This entry records a search among 9 crystals of space group R-3m for one with a formation energy of -1.5778 eV/atom, to within 0.0500 eV/atom. Candidates are calculated one after another using SCAN in VASP 6.6.1. As a guide, the mean atomic mass of each candidate is tabulated below.

```
candidate  mean atomic mass (u)
ScInN2                    46.95
ScAlN2                    24.99
ScGaN2                    35.67
HfTiGe2                   92.90
Sc3GaN4                   32.58
LiRhO2                    35.46
Hf2Al3Ni                  82.77
VMoC2                     42.73
CoNi3Si8                  38.31
```

Earlier results for crystals of space group R-3m show that those with a higher mean atomic mass mostly have a higher formation energy. This trend guides the choice of candidates here.

Starting with ScAlN2, the result was -1.7877 eV/atom. Too low. Following the rule of thumb, LiRhO2 was chosen next for its higher mean atomic mass of 35.46 u, and it gave -1.5482 eV/atom. The result matches the target of -1.5778 eV/atom, so this is the crystal that was looked for. The search took two runs.